Question: which of the 13 films that contain aluminium reaches a minimum direct gap of 2.336 eV, within 0.070 eV? It is answered by calculating one candidate at a time with PBEsol in VASP 6.6.1.

Earlier calculations give the following values of mean nearest-neighbour distance for the candidates.

\begin{tabular}{lrrr}
\hline
candidate & crystal structure & film & mean nearest-neighbour distance (Å) \\
\hline
Al2GaN3(010) & Imm2 & 14.1 Å & 1.87 \\
NbAlO4(010) & P2\_12\_12 & 7.4 Å & 1.86 \\
AlAgSe2(110) & I-42d & 10.4 Å & 2.42 \\
YAl2N3(110) & Cmc2\_1 & 15.0 Å & 1.93 \\
AlGaS3(010) & Cc & 6.4 Å & 2.23 \\
AlGaInN3(100) & P2\_1 & 14.7 Å & 1.93 \\
AlGaHgO4(11-20) & R3m & 6.3 Å & 1.88 \\
AlGaIn2O6(11-20) & R-3 & 5.3 Å & 1.91 \\
GaAlN2(110) & – & 10 Å, Al at the surface & 2.05 \\
Al2In3As3P2(11-20) & R3m & 8.3 Å & 2.45 \\
Al5GaSeC3S2(10-10) & – & 10 Å, Ga at the surface & 2.02 \\
Al2GaAs2P(010) & Imm2 & 5.9 Å & 2.40 \\
Al3Ga2AsP4(010) & Cm & 5.8 Å & 2.35 \\
\hline
\end{tabular}

Guide for the choice: in earlier results for films that contain aluminium, the minimum direct gap is mostly smaller where the mean nearest-neighbour distance is larger.

For Al5GaSeC3S2(10-10), the first candidate, the calculation gives 1.446 eV.

Below the target: a smaller mean nearest-neighbour distance is needed, and NbAlO4(010), at 1.86 Å, gives 2.326 eV.

Match found. The search is complete after two runs.